Finding the pressure at which MgF2 (Pa-3) reaches a wanted volume per atom

At which pressure does the volume per atom of MgF2 (Pa-3) reach 10.02 Å³, within 0.02 Å³? We answer this with PBEsol calculations in the unnamed plane-wave code. Runs can be performed at -2, -1, 0, 0.3, 0.7, 1.5, 3, 5 and 7.5 GPa, but not at any intermediate setting.

We start at 0.7 GPa, which gives 10.07 Å³.
So far the value is too high. We know that pressure lowers the volume per atom, so the search continues with 3 GPa and obtains 9.87 Å³.
By a linear estimate the target lies near 1.28 GPa. The nearest setting we can use is 1.5 GPa, which gives 9.99 Å³.
The search ends without a match. Results for 0.7 GPa and 1.5 GPa, two adjacent settings, enclose 10.02 Å³ but both miss the tolerance. We report 1.5 GPa, at 9.99 Å³, as the closest, and estimate from a straight line that the target would be reached at about 1.20 GPa.